Biaxial strain in the (001) plane and the mean nearest-neighbour distance of Ag6AuPd (P4/mmm)

The question addressed here is at which biaxial strain in the (001) plane the mean nearest-neighbour distance of Ag6AuPd (P4/mmm) comes to 2.897 Å, allowing a deviation of 0.002 Å. Calculations with MACE-MPA-0, run in MACE, are used to answer it. Because runs are possible only at -2.4, -1.6, -0.8 and 0 %, any setting outside this list lies beyond what the data set can address.

A first calculation at 0 % returns 2.901 Å. The result up to here was too high. Given that stretching a crystal usually moves its atoms apart, the appropriate next setting was −0.8 %, and it gave 2.896 Å. As this lies within the tolerance of the target, the search ended at this point. The interpolated setting for exactly 2.897 Å lies at about −0.640 %.